The aim is to find, among 13 crystals of three elements, a crystal with a band gap of 1.934 eV, accepted within 0.070 eV. Each candidate is calculated separately with PBEsol, using VASP. Earlier calculations provide the formation energy for every candidate, as shown in the following table.

| candidate | structure | formation energy (eV/atom) |
|---|---|---|
| ZrTa3Si8 | Cm | -0.449 |
| CsYS2 | R-3m | -1.902 |
| Rb5PI2 | P4/mmm | -0.744 |
| ZrTa6C7 | C2/m | -0.722 |
| Cd4TeSe3 | P6_3mc | -0.504 |
| NaLi5Sb2 | P3m1 | -0.587 |
| Nb5Co4W | P4/mmm | -0.032 |
| TmCo3Ag2 | P6/mmm | 0.197 |
| InAgO | Cmme | -0.317 |
| SrMgC4 | Cmmm | 0.349 |
| Mn2FeSn | Ama2 | 0.064 |
| MgCdO2 | Pmmn | -1.891 |
| AgBO2 | I-42d | -1.479 |

For crystals of three elements, earlier results indicate that the band gap is mostly smaller where the formation energy is higher. The search uses this to decide which candidate to try.

For the first candidate, AgBO2, the calculation gives 1.208 eV.

Since the value is too low, a candidate with a lower formation energy is chosen next. This is CsYS2, whose formation energy is -1.902 eV/atom, and its result is 1.964 eV.

This value matches 1.934 eV within the tolerance, so this crystal is the one that was looked for.